Which of 12 crystals of two elements has a bulk modulus of 47.1 GPa within 7.0 GPa is determined by LDA calculations in CP2K, one candidate at a time.

Each candidate's mean nearest-neighbour distance, as obtained in earlier calculations, is given in the table.

| candidate | structure | mean nearest-neighbour distance (Å) |
|---|---|---|
| Sb2S3 | P-3m1 | 2.693 |
| InSe | R3m | 2.629 |
| Rb2Te | antifluorite | 3.598 |
| MnSi2 | I4/mmm | 2.388 |
| Sc2Se3 | R-3m | 2.611 |
| MoC | zinc blende | 2.001 |
| InP | rock salt | 2.715 |
| InSb | rock salt | 2.999 |
| GaSe | P-6m2 | 2.428 |
| Sb2Te3 | R-3m | 3.027 |
| ZnSe | wurtzite | 2.419 |
| BP | P6_3/mmc | 1.835 |

For crystals of two elements, earlier results show that a larger mean nearest-neighbour distance mostly goes with a lower bulk modulus, and the choice of candidates follows this.

1. The bulk modulus of MnSi2, the first candidate, comes out as 208.6 GPa.
2. This is too high, so a crystal with a larger mean nearest-neighbour distance is next: Rb2Te, at 3.598 Å. It gives 14.5 GPa.
3. The result is too low. Next is InSb, whose mean nearest-neighbour distance is smaller (2.999 Å), giving 60.1 GPa.
4. The last two results, joined by a straight line, point to a mean nearest-neighbour distance of about 3.170 Å. The nearest candidate left is Sb2Te3 (3.027 Å), which gives 42.7 GPa.

With the target of 47.1 GPa met within tolerance, this crystal ends the search. In total, four runs were made.